## Crystals of space group R-3m screened for a prescribed formation energy

Among 13 crystals of space group R-3m, the one with a formation energy of -0.60 eV/atom, within 0.06 eV/atom, is sought. The formation energy is calculated with LDA in SIESTA 5.4.2 for one candidate at a time. Below, each candidate is listed with its mean nearest-neighbour distance from earlier calculations.

| candidate | mean nearest-neighbour distance (Å) |
|---|---|
| Rh3Pb2S2 | 2.4577 |
| InPbTe | 2.8677 |
| PbBi6S10 | 2.7995 |
| Hf2SiO | 2.3640 |
| NbAl | 2.8567 |
| AlPbTe | 2.7008 |
| HgPb3S4 | 2.8584 |
| Al4CoAgRu2 | 2.4718 |
| Ga2GeS4 | 2.4545 |
| PtIr | 2.7076 |
| MgAg | 2.8427 |
| GaPbTe | 2.6996 |
| Zn2Al3InO8 | 1.9300 |

The choice of candidates is guided by earlier results for crystals of space group R-3m, in which a larger mean nearest-neighbour distance mostly goes with a higher formation energy.

1. A first calculation is made for Rh3Pb2S2, yielding -0.47 eV/atom.
2. A smaller mean nearest-neighbour distance is sought in the next candidate because the last result lies above the target. This leads to Ga2GeS4, with 2.4545 Å, which gives -0.62 eV/atom.

The target is thereby met within the tolerance, and this crystal is taken as the one looked for.